## Searching for a wanted shear modulus across crystals that contain yttrium

Among 12 crystals that contain yttrium, we look for one whose shear modulus comes to 30 GPa, allowing 5 GPa either way. We calculate the shear modulus with PET-OMAD-S in UPET, one crystal at a time. The table below lists the mean nearest-neighbour distance of each candidate, known from earlier calculations.

```json
[
  {"candidate": "LiYZnP2", "structure": "Pmmm", "mean nearest-neighbour distance (Å)": 2.5471},
  {"candidate": "YNbBe2SiGe", "structure": "P3m1", "mean nearest-neighbour distance (Å)": 2.3751},
  {"candidate": "YRh", "structure": "CsCl type", "mean nearest-neighbour distance (Å)": 2.9270},
  {"candidate": "Na2CaYCuS4", "structure": "P-42m", "mean nearest-neighbour distance (Å)": 2.5241},
  {"candidate": "YAl3N4", "structure": "Pm-3m", "mean nearest-neighbour distance (Å)": 2.1747},
  {"candidate": "YHf2B6", "structure": "R-3m", "mean nearest-neighbour distance (Å)": 2.0590},
  {"candidate": "Y3PbS4", "structure": "Pm-3m", "mean nearest-neighbour distance (Å)": 2.7887},
  {"candidate": "YNbO4", "structure": "C2/c", "mean nearest-neighbour distance (Å)": 1.9533},
  {"candidate": "LuYP2O8", "structure": "I-4m2", "mean nearest-neighbour distance (Å)": 1.6741},
  {"candidate": "LuYPt2Sb2", "structure": "P-4m2", "mean nearest-neighbour distance (Å)": 2.8069},
  {"candidate": "YSc2AlN4", "structure": "P4/mmm", "mean nearest-neighbour distance (Å)": 2.0934},
  {"candidate": "Y2ScAlN4", "structure": "Cmmm", "mean nearest-neighbour distance (Å)": 2.2220}
]
```

Let us use what is already known about crystals that contain yttrium. For these crystals, earlier results show that a larger mean nearest-neighbour distance mostly comes with a lower shear modulus, and this helps us decide which candidate to try.

The first candidate is LuYPt2Sb2. Its shear modulus comes out as 53 GPa. To bring the value down, a crystal with a larger mean nearest-neighbour distance is needed. YRh, with a mean nearest-neighbour distance of 2.9270 Å, gives 31 GPa. This lies close enough to 30 GPa, so the search ends with this crystal after two runs.